## The thickness of a film with (110) faces at which AlAs (zinc blende) reaches the target electron affinity

The task is to determine the thickness of a film with (110) faces that brings the electron affinity of AlAs (zinc blende) to 4.516 eV ± 0.030 eV, by calculations with PBE in VASP. Only the settings 6.1, 10.1, 14.2 and 18.2 Å can be computed.

The search begins at 18.2 Å, which gives 4.341 eV. A value too low at the extreme setting leaves settings on one side only. Of these, 14.2 Å comes next. Its result is 4.444 eV. The target has not yet been reached in this direction, so 10.1 Å, further along, is tried next and gives 4.507 eV. This is within the tolerance, and the search ends.